For W3MoSe6S2 (single layer), we vary the biaxial strain in its plane and calculate the film height with SevenNet-l3i5+D3(BJ) in SevenNet until it meets 3.38 Å, within 0.01 Å. Only the settings -1, 0, +1 and +2 % are available for runs.

The search begins at 0 %, with a result of 3.41 Å.

This is too high, and one run does not show which way to move, so the second run goes to -1 %. It gives 3.44 Å.

A straight line through the last two runs reaches the target at about +1.0 %. The nearest available setting is +1 %, which gives 3.38 Å.

The target of 3.38 Å is met within the tolerance, so no further run is needed.